Among 14 crystals that contain tantalum, a crystal with a density of states near the Fermi level of 1.47 states/eV per atom, within 0.03 states/eV per atom, was sought by calculating the density of states near the Fermi level of one candidate after another with PBEsol in FLEUR. All calculations start from geometries that had been relaxed with r2SCAN.

The following table lists the candidates with their previously known mean atomic masses.

\begin{tabular}{lrr}
\hline
candidate & structure & mean atomic mass (u) \\
\hline
Ta5V & Cmmm & 159.3 \\
TaNb2P3 & Cm & 76.6 \\
Ta2NbC3 & P-62m & 81.8 \\
HfTaPd2Si4 & Pm & 85.6 \\
TaAlCu & Imma & 90.5 \\
TaVCN & R-3m & 64.5 \\
TaNbN2 & Pmma & 75.5 \\
Ta3Nb3Zn4 & Amm2 & 108.3 \\
Ta4NbC5 & R-3m & 87.7 \\
TaPt2Mo & Pmm2 & 166.8 \\
ZrTa2C3 & P-3m1 & 81.5 \\
TiTa2Nb2Ru5 & P4/mmm & 110.1 \\
Ta2Si3Ge & Amm2 & 86.5 \\
HfTaNbC3 & Imm2 & 81.4 \\
\hline
\end{tabular}

The choice was guided by earlier results for crystals that contain tantalum, in which a higher mean atomic mass usually accompanied a higher density of states near the Fermi level.

Starting with TaAlCu, the calculation gives a density of states near the Fermi level of 0.52 states/eV per atom. The result lies below the target, and the search moves to a higher mean atomic mass. For Ta5V (159.3 u) the calculation yields 1.46 states/eV per atom. Its result meets the target of 1.47 states/eV per atom within the tolerance, which identifies it as the crystal sought.